Which of 11 crystals that contain indium has a band gap of 4.201 eV, to within 0.200 eV? We calculate the band gap for one candidate at a time, using SCAN in GPAW. A separate method, PBE, was used to relax the crystal structures before these calculations were run. Before we start, here is the mean atomic mass of each candidate, which is known in advance.

| candidate | mean atomic mass (u) |
|---|---|
| Al3InO6 (R3) | 29.18 |
| Al5In2As6P (Cm) | 60.36 |
| AlInO3 (R-3c) | 37.96 |
| YScAlInO6 (R3) | 37.17 |
| GaInAsP (Pmm2) | 72.61 |
| ZnIn4HgS8 (F-43m) | 70.12 |
| InCoCu (P3m1) | 79.10 |
| Ga2InBAs4 (P3m1) | 70.60 |
| Sc2Al3In3N8 (Cmm2) | 39.21 |
| Al2GaInO6 (R3) | 33.45 |
| AlGaIn2P4 (P-42m) | 56.28 |

For crystals that contain indium, earlier results suggest that the band gap is mostly smaller where the mean atomic mass is higher. This is our guide in choosing the next candidate.

The first candidate is InCoCu. Its band gap comes out as 0.000 eV. Too low. Following the rule of thumb, we move to a lower mean atomic mass and try Al3InO6 (29.18 u), which gives 4.131 eV. That is close enough to the target of 4.201 eV, so the search ends with this crystal.